My aim was to find the pressure for which the heat capacity at 300 K of BaSnO3 (cubic perovskite) comes to 20.76 J/(K·mol of atoms) with an accuracy of 0.07 J/(K·mol of atoms). I did this with PBEsol in VASP 6.6.1. I could only run the calculations at 0, 5, 10 and 20 GPa.

I began with a run at 0 GPa, which gave 21.26 J/(K·mol of atoms). Since I had started at one end of the range and the result was too high, I could only move in one direction. I chose 10 GPa next, and it gave 20.46 J/(K·mol of atoms). I drew a straight line through my last two results, which crosses the target near 6.2 GPa. The nearest setting available was 5 GPa, giving 20.81 J/(K·mol of atoms). That is close enough to the target of 20.76 J/(K·mol of atoms), and the search ended after three runs.

The runs I made, listed in the same order as I did them, are shown in this table.

```
pressure (GPa)  isobaric heat capacity at 300 K (J/(K·mol of atoms))
0                                                              21.26
10                                                             20.46
5                                                              20.81
```